The task is to find, among 12 films with (10-10) faces, one whose surface energy is 1.6 J/m² within 0.1 J/m². The surface energy comes from PBEsol calculations in GPAW 26.7.0, run for one candidate at a time.

For each candidate, the mean nearest-neighbour distance from earlier calculations is as follows.

| candidate | crystal structure | film | mean nearest-neighbour distance (Å) |
|---|---|---|---|
| InAg3(10-10) | P-3m1 | 7.8 Å | 2.8271 |
| NaLi6Sc(10-10) | R-3m | 7.2 Å | 2.9415 |
| CuAuSn2(10-10) | P-3m1 | 11.0 Å | 2.6473 |
| ZrCdN2(10-10) | R-3m | 5.7 Å | 2.0241 |
| KTlCl2(10-10) | P-3m1 | 11.2 Å | 3.0230 |
| CuI(10-10) | wurtzite | 14.5 Å | 2.5474 |
| CrPtTe4(10-10) | P-3m1 | 13.7 Å | 2.6314 |
| In(10-10) | P6_3/mmc | 5.7 Å | 3.2064 |
| ScInN2(10-10) | R-3m | 4.7 Å | 2.0940 |
| V2C(10-10) | CdI2 type | 5.0 Å | 1.9657 |
| CoSn(10-10) | P6/mmm | 6.0 Å | 2.5097 |
| BeS(10-10) | wurtzite | 8.9 Å | 2.0374 |

The choice follows a trend seen in earlier results for films with (10-10) faces: those with a larger mean nearest-neighbour distance mostly have a lower surface energy.

I started with ZrCdN2(10-10) and got a surface energy of 2.0 J/m². The last result lies above the target. Going to a larger mean nearest-neighbour distance, the choice is ScInN2(10-10) with 2.0940 Å, giving 2.5 J/m². This run on ScInN2(10-10) did not follow the expected trend, so the mean nearest-neighbour distance is not the only thing that counts. The search continues. To bring the value down, the next candidate has a larger mean nearest-neighbour distance: CoSn(10-10) (2.5097 Å). The result is 1.7 J/m². That is within the tolerance, so this crystal is the one being looked for.